### Candidates with a given shear modulus from crystals of space group P-3m1 that contain silicon

Among 13 crystals of space group P-3m1 that contain silicon, one with a shear modulus within 4.0 GPa of 37.1 GPa is sought. Calculations with PBEsol in VASP are run for one candidate at a time.

Listed below is the mean nearest-neighbour distance of the candidates, as found in earlier calculations.

| candidate | mean nearest-neighbour distance (Å) |
|---|---|
| BaSi2 | 2.702 |
| Si3Ge | 2.367 |
| SiSn | 2.533 |
| Al2Ru3Si | 2.530 |
| ZrSi2N3 | 1.998 |
| Ti3MoSi2 | 2.563 |
| Ir3Si2 | 2.414 |
| Mg3ZnSi2O8 | 1.774 |
| Nb4Si2CN | 2.297 |
| Si2Ge | 2.363 |
| Si2Sn | 2.450 |
| SrAl2Si2 | 2.644 |
| Rb2PtSi2 | 2.696 |

Among crystals of space group P-3m1 that contain silicon, a larger mean nearest-neighbour distance has mostly gone with a lower shear modulus in earlier results, and the search uses this as a guide.

First in line is Ti3MoSi2, with a shear modulus of 53.3 GPa. Too high. The search turns to SrAl2Si2, whose mean nearest-neighbour distance of 2.644 Å is larger, and finds 38.9 GPa. With this result, the search has found its crystal.